The pressure at which the density of AlGaIn2O6 (R3) reaches 6.90 g/cm³, within 0.02 g/cm³, is determined from calculations with PBEsol in VASP 6.6.1. Only the settings 0, 3, 6, 9 and 12 GPa could be sampled in the runs.

The search is started at 0 GPa, which yields 6.59 g/cm³. It is known that pressure raises the density. With the value so far too low, 3 GPa was therefore calculated next, giving 6.70 g/cm³.

Assuming a linear dependence between the last two points, the target would be reached at about 8.5 GPa. At 9 GPa, the nearest setting available, 6.91 g/cm³ is obtained. Since the deviation from 6.90 g/cm³ is within the tolerance, this setting was accepted and the search was terminated after three runs.